**Search over strain along [1-100] under uniaxial stress for a target volume per atom in ScInN2 (R-3m)**

Using PET-MAD-S 1.6 in UPET, the strain along [1-100] under uniaxial stress is varied until the volume per atom of ScInN2 (R-3m) lies within 0.020 Å³ of 12.217 Å³. The available settings were limited to 0, +1.5, +3 and +4.5 %.

The first run, at 0 %, gives 11.904 Å³. With the value too low, the choice of the next setting follows from the fact that stretching a crystal usually gives it more volume. It is +3 %, with a result of 12.110 Å³. Linear estimation from the last two runs gives about +4.6 %. At +4.5 %, the closest setting available, the result is 12.221 Å³. That result lies close enough to 12.217 Å³, so no further run is needed.

All runs described above are listed below in the order in which they were made.

<table>
<tr><th>strain (%)</th><th>volume per atom (Å³)</th></tr>
<tr><td>0</td><td>11.904</td></tr>
<tr><td>3</td><td>12.110</td></tr>
<tr><td>4.5</td><td>12.221</td></tr>
</table>